Which of these 9 crystals that contain boron has a density of 4.4 g/cm³, within 0.3 g/cm³? We find out by running PBE in VASP on one candidate at a time. Here is the mean atomic mass for all the candidates, known before we begin:

| candidate | structure | mean atomic mass (u) |
|---|---|---|
| Hf3B2 | Pm-3m | 111.42 |
| B5C2 | P31m | 11.15 |
| AlBP2 | I-42d | 24.93 |
| TlB | Fd-3m | 107.59 |
| BP | P4_132 | 20.89 |
| Pd4B | P6/mmm | 87.30 |
| Al3B2P | C2/m | 22.26 |
| NaB3 | Pmmn | 13.86 |
| Nb2SnB2O | P4/mmm | 57.02 |

For crystals that contain boron, earlier results tell us something useful: when the mean atomic mass is higher, the density is mostly higher too. So we let the mean atomic mass steer the search.

We begin with Pd4B and get 8.4 g/cm³. The result is above the target, so we go for a lower mean atomic mass. With Nb2SnB2O, at 57.02 u, we get 5.4 g/cm³. That lands too high. We choose AlBP2, which has a lower mean atomic mass of 24.93 u, and get 2.6 g/cm³. The target is 4.4 g/cm³, and the results plus the guiding rule place the wanted mean atomic mass somewhere between 24.93 u and 57.02 u. When we check the candidates we have not run yet, none of them has a mean atomic mass in that band. The search therefore ends here, with Nb2SnB2O closest at 5.4 g/cm³.